Reaching a target mean nearest-neighbour distance in HfPdSi (Pnma) by adjusting the thickness of a film with (001) faces

We want to find the thickness of a film with (001) faces at which HfPdSi (Pnma) has a mean nearest-neighbour distance of 2.4975 Å, give or take 0.0030 Å. To find it, we run PET-MAD-S 1.6 calculations in UPET 0.3.1. The available settings are limited to 3.8, 7.6, 11.4 and 15.2 Å.

Our first try is at 7.6 Å, which gives 2.5433 Å.

Too high so far. To see which way the value moves, we make a second run at 11.4 Å, which gives 2.5478 Å.

The last step went the wrong way, so we try 3.8 Å, on the other side. It gives 2.4987 Å.

The result falls within the tolerance, so the search is finished after three runs.